For a set of 8 crystals of space group P3m1, the task is to find one with a Young's modulus of 320 GPa, within 10 GPa. Candidates are calculated one by one with PBEsol in the unnamed plane-wave code.

For each candidate, the mean nearest-neighbour distance was already available from earlier calculations:

\begin{tabular}{lr}
\hline
candidate & mean nearest-neighbour distance (Å) \\
\hline
Ge7C & 2.2755 \\
Mg3Zn3Se2S4 & 2.3915 \\
Sr3ZrTiRuO9 & 2.1179 \\
B4PN3 & 1.6065 \\
Zn3HgTe2Se2 & 2.5368 \\
AlGaSbAs & 2.5243 \\
Al2CuAg & 2.6231 \\
TiWC & 2.1025 \\
\hline
\end{tabular}

Among crystals of space group P3m1, a larger mean nearest-neighbour distance has mostly come with a lower Young's modulus in earlier results. The search used this to decide which candidate to try.

For the first candidate, Al2CuAg, the result is 84 GPa. Too low, so a crystal with a smaller mean nearest-neighbour distance is tried: Sr3ZrTiRuO9, at 2.1179 Å, which gives 245 GPa. This is too low, so a crystal with a smaller mean nearest-neighbour distance is next: TiWC, whose mean nearest-neighbour distance is 2.1025 Å. It gives 323 GPa. The result matches the target of 320 GPa within the tolerance, so this crystal is the one sought.